The target is a density of 7.15 g/cm³ for Cr2GaC (P6_3/mmc), with a tolerance of 0.01 g/cm³. The setting varied is pressure, and each point is calculated with PBEsol in the unnamed code. Calculations are available only at -2, -1, 0, 0.3, 0.7, 1.5, 3, 5, 7.5 and 10 GPa.

Starting from 0 GPa gives 7.17 g/cm³. The value so far is too high. Since pressure raises the density, the next run uses -1 GPa, which gives 7.14 g/cm³. The tolerance is met, and the search concludes.